The lattice parameter b of TaPtS4 (P2/m) should come to 3.5091 Å, within 0.0008 Å. Runs with r2SCAN+D3(BJ) in VASP search for the pressure that gives it. Settings are limited to 0, 0.5, 1 and 1.5 GPa.

Starting at 1.5 GPa gives 3.4934 Å. The value so far is too low. Since pressure usually shortens the lattice parameters, the next run uses 0.5 GPa, which gives 3.5030 Å. Drawing a straight line through the last two results puts the target near -0.14 GPa. The closest available setting is 0 GPa, which gives 3.5086 Å. This is within tolerance of the target, so the search ends.